The formation energy of TaCu3Se4 (P-43m) should reach -0.56 eV/atom, within 0.01 eV/atom. The share of Se replaced by S needed for this is found from PBEsol calculations in VASP 6.6.1. Calculations are available only at the following settings: 0, 25, 50, 75 and 100 %.

A first run is made at 75 %. It gives -0.59 eV/atom. Since the value is too low and its trend unknown, a second run is made at 100 %. It yields -0.63 eV/atom. By a linear estimate, the target lies at about 56 %. The next run uses the nearest available setting, 50 %, and gives -0.56 eV/atom. With this value inside the tolerance, the search is complete after three runs.